Matching a wanted minimum direct gap within crystals that contain tellurium

Among 13 crystals that contain tellurium, we seek one whose minimum direct gap equals 1.01 eV within 0.10 eV, evaluating the candidates one after another with TASK in GPAW 26.7.0. All structures had previously been relaxed with r2SCAN, a different method from the one used for the properties. Each candidate's mean atomic mass, already known, appears in the table below.

```
candidate       structure  mean atomic mass (u)
InCuTe2             I-42d                 108.4
Ge2Sb2Te4Se            Cm                 108.7
TiRuTe       half-Heusler                  92.2
Zn2CdTeSe2           P3m1                  88.1
Mg2TeSe              P3m1                  63.8
Ge3SnTe4             C2/m                 105.9
CdPb3Te2S2           Cmm2                 131.7
GeTe                  R3m                 100.1
Rb2Te        antifluorite                  99.5
MgZn5Te5S            P3m1                  85.1
Sc2TeS2              Immm                  56.3
InCu2BTe4             I-4                  95.4
HgCdTe2            Pmc2_1                 142.1
```

Since earlier results for crystals that contain tellurium show a higher mean atomic mass mostly accompanying a smaller minimum direct gap, the search among them relied on this tendency.

The search starts with TiRuTe, for which the minimum direct gap is 2.04 eV. The value exceeds the target, so the next candidate has a higher mean atomic mass. This is Ge2Sb2Te4Se, with 108.7 u, and it gives 0.57 eV. Following a linear estimate of about 103.8 u for the mean atomic mass, we choose Ge3SnTe4, the closest remaining candidate at 105.9 u, and obtain 0.22 eV. With Ge3SnTe4, the result moves away from the target despite the rule of thumb, so the mean atomic mass is not the only factor. The search goes on. Since the result lies below the target, we turn to a crystal with a lower mean atomic mass, namely Rb2Te (99.5 u), which yields 4.58 eV. Since the result lies above the target, we turn to a crystal with a higher mean atomic mass, namely GeTe (100.1 u), which yields 1.07 eV. Since this result lies within the tolerance, the crystal is the one sought, and no further candidates were needed.